# On the change in volume per atom of point defects in crystals that contain sulfur and the search for a target value

The aim is to find, among 13 point defects in crystals that contain sulfur, a crystal whose change in volume per atom equals -0.85 % to within 0.08 %. Candidates are evaluated successively by r2SCAN+D3(BJ) calculations with VASP 6.6.1. The distance to the site's neighbours of each candidate, known from earlier calculations, is listed below.

| candidate | crystal structure | defect | mean distance to neighbours (Å) |
|---|---|---|---|
| Hf2SnS6 | P-3m1 | Br-doped, cell of 36 atoms | 2.77 |
| Hf2Se3S | P-3m1 | As-doped, cell of 36 atoms | 2.64 |
| BiS2 | C2/m | Pb-doped, cell of 36 atoms | 2.91 |
| TaS2 | R3m | N-doped, cell of 24 atoms | 2.01 |
| WMoSe2S2 | Pm | 12.5% P | 2.39 |
| W2Se3S | P3m1 | Cl-doped, cell of 24 atoms | 2.53 |
| TiSnSe2S2 | P3m1 | Sb-doped, cell of 24 atoms | 2.64 |
| W2SeS3 | P3m1 | I-doped, cell of 36 atoms | 2.81 |
| Ta2CuS4 | P3m1 | C-doped, cell of 28 atoms | 1.92 |
| ScAgP2S6 | P-31c | Ca-doped, cell of 40 atoms | 2.80 |
| TaWTeS3 | P3m1 | V-doped, cell of 24 atoms | 2.39 |
| ReMo3S8 | Pmm2 | 6.25% As | 2.54 |
| W2Te2SeS | P3m1 | Br-doped, cell of 24 atoms | 2.63 |

Earlier results for point defects in crystals that contain sulfur show that those with a larger distance to the site's neighbours mostly also have a larger change in volume per atom. This tendency guides the choice of candidates.

The first candidate is Cl-doped W2Se3S, with a calculated change in volume per atom of 0.40 %. This result is too high, so a crystal with a smaller distance to the site's neighbours is chosen next: WMoSe2S2 with 12.5% P, with a distance to the site's neighbours of 2.39 Å. It gives -0.51 %. The value lies above the target. The next candidate, N-doped TaS2, has a smaller distance to the site's neighbours of 2.01 Å and gives -0.66 %. With the result too high, C-doped Ta2CuS4 is selected for its smaller distance to the site's neighbours (1.92 Å). Its calculated value is -0.89 %. With this result, the desired crystal has been found after four runs in total.